### Search over biaxial strain in the (010) plane for the target minimum direct gap of RbHO (P2_1/m)

Runs with PBEsol in GPAW determine at which biaxial strain in the (010) plane the minimum direct gap of RbHO (P2_1/m) equals 3.18 eV, within 0.01 eV. The search is limited to the settings -0.75, 0, +0.75 and +1.5 %.

A first run at 0 % returns 3.27 eV. To find the direction after a result above the target, we run at -0.75 % and obtain 3.31 eV. From a linear estimate on the last two points, the target lies at about +1.69 %. The run at the nearest setting, +1.5 %, gives 3.18 eV. That is within the tolerance, which ends the search after three runs.